## A search over share of Se replaced by S for a target mean nearest-neighbour distance in Se (P3_221)

The question is at which share of Se replaced by S the mean nearest-neighbour distance of Se (P3_221) reaches 2.454 Å, within 0.020 Å. We answer it with revPBE+D3(BJ) calculations in VASP. Keep in mind that calculations are possible at 0, 33.3, 66.7 and 100 % and at no other settings.

Run 1 is made at 100 %. Result: 2.079 Å. We started at the edge of the range of settings, and the value obtained there falls short of the target. This leaves only one side open. The second step therefore takes 33.3 %, and the calculation returns 2.277 Å.

The last step went the right way but not far enough. We go further, to 0 %, and obtain 2.453 Å. This is within tolerance. The answer is 0 %, where the value is 2.453 Å (target 2.454 Å, three runs in total).